Using Quantum ESPRESSO with PBEsol, we looked for the thickness of a film with (110) faces at which ZnCdTe2 (I-42d) attains a minimum direct gap of 1.47 eV, accepting results within 0.03 eV. Runs are available at 4.5, 6.7, 8.9 and 11.1 Å and at no other settings.

The first run, at 4.5 Å, gives 2.15 eV. Because the first run was already at a limit of the range and came out too high, the remaining choices all fall on one side. 8.9 Å was next in line and produced 1.60 eV. We are closer now but not there yet, so we went on to 11.1 Å and found 1.47 eV. This is within the tolerance of the target value, so the search ends here after three runs.

The following table brings together each of these runs in the order they were made.

| thickness (Å) | minimum direct gap (eV) |
|---|---|
| 4.5 | 2.15 |
| 8.9 | 1.60 |
| 11.1 | 1.47 |